Candidates are calculated one after another until one has a transverse speed of sound of 2.690 km/s, within 0.050 km/s. The pool holds 12 crystals that contain tellurium. The method is HSE06 in the unnamed plane-wave code.

Each candidate has a volume per atom from earlier calculations. These values are collected in the table.

```
candidate,volume per atom (Å³)
Mg2Cd3Te5 (I-4m2),34.7
SrMnTeO6 (P312),13.4
Al3CuP2Te2 (P-4m2),23.8
Ga2CuAgTe3Se (P1),27.8
Al2HgTe4 (P-42m),32.7
CdTe (R3m),35.4
MgTe (rock salt),26.1
Zn3Be3Te4Se2 (P1),23.7
BeCu3Te4 (P-43m),24.4
NaZn2AlTe4 (I-42m),31.5
Zn2AlAgTe4 (I-42m),29.9
Zn3Be3TeSe5 (Cm),21.0
```

Earlier results for crystals that contain tellurium show a trend. Those with a larger volume per atom mostly have a lower transverse speed of sound. This guides the choice of candidate. The calculation for Ga2CuAgTe3Se comes first. Its transverse speed of sound is 1.984 km/s. The target is higher. Hence Zn3Be3TeSe5 is tried, whose volume per atom is smaller at 21.0 Å³. Its value is 2.716 km/s. With this result the search is complete after two runs. This crystal is the answer.